We want the biaxial strain in the (0001) plane at which LuFeNiO4 (R3m) has a density of 6.66 g/cm³, to within 0.01 g/cm³. To find it we run PET-OMat-S in UPET 0.3.1 at several settings. The setup allows runs at 0, +1.2, +2.4 and +3.6 % and at nothing in between.

Our first setting is +1.2 %. It gives 6.74 g/cm³.

Our last value was too high, and since stretching a crystal usually lowers its density, we know where to look next. The run at +3.6 % gives 6.60 g/cm³.

A straight line through the last two runs reaches the target at about +2.6 %. The nearest setting we can use is +2.4 %, and it gives 6.67 g/cm³.

This is within the tolerance, and the search is complete after three runs.